The search covers 14 sheets that contain tellurium and seeks an interlayer binding energy of 0.415 J/m², within 0.009 J/m², using PET-MAD-S 1.6+D3(BJ) in UPET 0.3.1 for one candidate after another. Earlier calculations give the layer spacing of each candidate, as the following table lists.

| candidate | form | layer spacing (Å) |
|---|---|---|
| Bi2Te2S | turned 180°, Te over S | 10.2154 |
| BiSbTeSe2 | turned 180°, Se over Se | 10.8174 |
| Ga2TeSe | parallel, Se over a hollow | 8.2447 |
| Bi2Te2Se | parallel, Te over Se | 10.2188 |
| BiSbTe2Se | turned 180°, Te over Te | 11.1852 |
| As2Te2S | parallel, Te over As | 9.8125 |
| InTe | turned 180°, Te over In | 8.8897 |
| WTeSe | parallel, Te over a hollow | 6.8621 |
| ScSbTeSe2 | turned 180°, Te over Se | 10.4618 |
| SbAsTeSe2 | turned 180°, Se over As | 9.6720 |
| GaInTe2 | turned 180°, Te over a hollow | 8.5207 |
| Sb2TeSe2 | parallel, Se over Se | 9.8517 |
| Sc2Te2Se | parallel, Te over Te | 9.9127 |
| MoTeSe | turned 180°, Se over Mo | 6.7294 |

For sheets that contain tellurium, earlier results link a larger layer spacing to a lower interlayer binding energy in most cases. The choice of the next candidate follows this trend.

A calculation for ScSbTeSe2, the first candidate, gives an interlayer binding energy of 0.241 J/m². Too low. A candidate with a smaller layer spacing follows, namely WTeSe at 6.8621 Å, and yields 0.421 J/m². The search ends here, after two runs, with this crystal as the answer.